Going through crystals that contain selenium to hit a chosen formation energy

We're looking among 10 crystals that contain selenium for one with a formation energy of -0.1316 eV/atom, to within 0.0200 eV/atom. We work through them one by one, using LDA in CP2K 2026.2.

We start from the mean atomic mass of each candidate, which is already known:

```
candidate   structure  mean atomic mass (u)
GeSn2TeSe3         Cm                    96
In2TeSe        P4/mmm                   109
Mg4TeSe3         P3m1                    58
Ge2Sb2Se5       P-3m1                    87
Bi2TeSe2         C2/m                   141
Zn3Hg2SeS4       Imm2                    80
Ge2SnTe2Se         P1                   100
BiSe        rock salt                   144
In4TeSe2S        P3m1                    97
InSe        rock salt                    97
```

Looking at earlier results for crystals that contain selenium, we see that a higher mean atomic mass usually comes with a higher formation energy. That tells us where to look.

The first candidate is Ge2SnTe2Se, which gives -0.1545 eV/atom.

Too low. Next is In2TeSe, whose mean atomic mass is higher at 109 u, and it gives -0.1453 eV/atom.

That's within the tolerance of the target, so we have found our crystal.